A crystal is sought among 8 sheets that contain cadmium whose effective hole mass lies within 0.100 mₑ of 3.097 mₑ. The candidates are calculated in turn with PBEsol, run in GPAW 26.7.0. For each candidate, the table lists the minimum direct gap obtained in earlier calculations.

```
candidate  minimum direct gap (eV)
CdBr2                          3.3
CdSnTe2                        1.3
CdSnS2                         2.1
ZnCdF4                         4.0
CdBiS2Cl                       1.2
CdBiClO2                       3.2
CdF2                           3.8
CdBiSe2Cl                      0.8
```

Among sheets that contain cadmium, earlier results show a common trend: the larger the minimum direct gap, the larger the effective hole mass, in most cases. This trend directs the search.

1. First, CdBr2 is calculated, with an effective hole mass of 0.806 mₑ.
2. The last value is too low. Choosing a larger minimum direct gap leads to ZnCdF4, with a minimum direct gap of 4.0 eV, which gives 3.100 mₑ.

This matches the target of 3.097 mₑ within the tolerance. The crystal sought has been found.